### Finding the thickness of a film with (110) faces that gives PbSe (rock salt) a set mean nearest-neighbour distance

Task: find the thickness of a film with (110) faces at which the mean nearest-neighbour distance of PbSe (rock salt) reaches 2.824 Å within 0.004 Å, using PET-MAD-S 1.6 calculations in UPET. The available settings are 4.4, 8.7, 13.1 and 17.5 Å, and no others.

Start at 17.5 Å, which gives 2.902 Å.

With the extreme setting the value is too high, which leaves settings on one side only. 8.7 Å comes next and gives 2.857 Å.

Not far enough yet. Further on, at 4.4 Å, the result is 2.826 Å.

This is within the tolerance of the target, so the search ends.